At which biaxial strain in the (0001) plane does the strain normal to the plane of SiGe2Pb (P3m1) come to -0.670 %, within 0.090 %? This is determined below with PBEsol in VASP 6.6.1. The settings considered here are restricted to -1.6, -0.8, +0.8 and +1.6 %.

Starting at +1.6 %, the calculation gives -0.943 %.

It is known that a crystal that is stretched in a plane usually gets thinner across it. With the current value too low, the calculation was therefore repeated at +0.8 %, which yielded -0.476 %.

The search therefore ends without a suitable setting. Although -0.670 % is bracketed by the results for +0.8 % and +1.6 %, neither is close enough. +0.8 % comes nearest, giving -0.476 %. By linear interpolation, the target would be reached at about +1.13 %.